This section searches for the biaxial strain in the (0001) plane that gives GaCuSe2 (P6_3/mmc) a mean nearest-neighbour distance of 2.3467 Å, within 0.0005 Å, using MACE-MPA-0 in MACE. The available settings are -3, -1.5, 0, +1.5 and +3 %. Calculations at any other setting cannot be requested.

The search begins with a run at 0 %, which gives 2.3482 Å. The current value is too high. Since stretching a crystal usually moves its atoms apart, the next setting has to lie on the side that corrects this, which is -1.5 %. It gives 2.3458 Å. The workflow stops here and reports that no setting reaches the target. The target of 2.3467 Å lies between the results of the adjacent settings -1.5 % and 0 %, and neither is within the tolerance. Of the two, -1.5 % is closer, giving 2.3458 Å. A linear estimate between them suggests about -0.9 %.